Search for the share of Ge replaced by Sn that brings the density of GeSiC2 (P-6m2) to 3.309 g/cm³, within 0.030 g/cm³, using rVV10 calculations in the unnamed code. We are restricted to 0, 33.3, 66.7 and 100 %. Any other setting cannot be run.

Starting at 33.3 % gives 3.553 g/cm³.

That is above the target. With only one point the direction is unclear, so a second run at 0 %, giving 3.293 g/cm³.

This is close enough to 3.309 g/cm³, so the search ends here, after two runs.

Interpolated between runs: 3.309 g/cm³ exactly at roughly 2.0 %.